The volume per atom of Cs6CuAuO2 (P-6m2) depends on the biaxial strain in the (0001) plane. The aim is a value of 36.3 Å³, within 0.1 Å³. The runs use PBEsol in VASP 6.6.1. Calculations are available only at -1, -0.5, 0, +0.5 and +1 %.

The starting point is +1 %. There the value is 37.3 Å³.

A result that is too high calls for a change of setting. The change is chosen because stretching a crystal usually gives it more volume. +0.5 % is taken next. It yields 37.0 Å³.

A linear estimate from the last two runs puts the target near -0.67 %. The closest setting that can be used is -0.5 %. The run there gives 36.3 Å³.

This value is close enough to the target. The search is complete.